### How the thickness of a film with (100) faces can be chosen to give Ta8Pt (I4/mmm) a set mean nearest-neighbour distance

Using PET-OMat-S in UPET 0.3.1, we search for the thickness of a film with (100) faces at which the mean nearest-neighbour distance of Ta8Pt (I4/mmm) equals 2.800 Å to within 0.004 Å. The calculations, however, can be carried out only at 4.8, 9.6, 14.4 and 19.2 Å, so any answer has to come from among these settings.

The search opens with a run at 19.2 Å, which gives 2.811 Å. A value that is too high at an end of the range tells us which way to go, since settings exist on one side only. The next step is 14.4 Å, and this run gives 2.801 Å. This meets the target of 2.800 Å within the tolerance, which brings the search to an end.